Here the question is which of 14 crystals of two elements reaches a density of 9.78 g/cm³, within 0.30 g/cm³. The candidates are calculated with PBEsol in VASP, one at a time. The table below gives the known mean atomic mass of each candidate.

\begin{tabular}{lr}
\hline
candidate & mean atomic mass (u) \\
\hline
InAg3 (P-6m2) & 110 \\
ReSb2 (CdI2 type) & 143 \\
ScRu3 (Cu3Au type) & 87 \\
BeS (I-4m2) & 21 \\
CdH2 (fluorite) & 38 \\
CrO2 (R3m) & 28 \\
ZrB (rock salt) & 51 \\
WSb (rock salt) & 153 \\
Al2Cu (P6/mmm) & 39 \\
RbBr (Cm) & 83 \\
Bi2Te3 (P-3m1) & 160 \\
GeBr2 (rutile) & 77 \\
BAs (R3m) & 43 \\
NbSb (wurtzite) & 107 \\
\hline
\end{tabular}

Among crystals of two elements, earlier results show a general pattern: where the mean atomic mass is higher, the density is mostly higher as well. This helps guide the search. The search starts with CrO2, which gives 4.64 g/cm³. Below the target: a higher mean atomic mass is needed, and NbSb, at 107 u, gives 8.34 g/cm³. A straight line through the last two results puts the target at a mean atomic mass of about 138 u. Of the remaining candidates, ReSb2 comes nearest, with 143 u, and gives 11.05 g/cm³. Joining the last two results with a straight line points to a mean atomic mass near 126 u. The closest remaining candidate is InAg3, at 110 u, which yields 10.03 g/cm³. This crystal therefore meets the target, and the search stops after four runs.